Finding the pressure that gives AlIn2Sb2As (P3m1) a chosen band gap

At which pressure does the band gap of AlIn2Sb2As (P3m1) come to 0.90 eV, within 0.02 eV? Calculations with PBE0 in PySCF answer this. The structures used here come from an earlier relaxation with PBEsol. Runs are available only at the following settings: 0, 2, 4 and 6 GPa.

Starting at 0 GPa, the calculation gives 0.00 eV. The search started at one end of the range of settings. That first value was too low, so the search has to head the other way. Trying 2 GPa gives 0.84 eV.

The direction was right, but the step was too small. At 6 GPa, further along, the result is 1.03 eV. A linear estimate based on the last two runs suggests 3.3 GPa. Since 4 GPa is the nearest setting available, that is where the next run goes. It gives 0.95 eV. Between 2 GPa and 4 GPa there is no available setting, and neither of them comes within the tolerance of the target. The target, 0.90 eV, still lies between their two results. The closer of the pair is 4 GPa, at 0.95 eV, and a straight-line estimate places the target at about 3.1 GPa.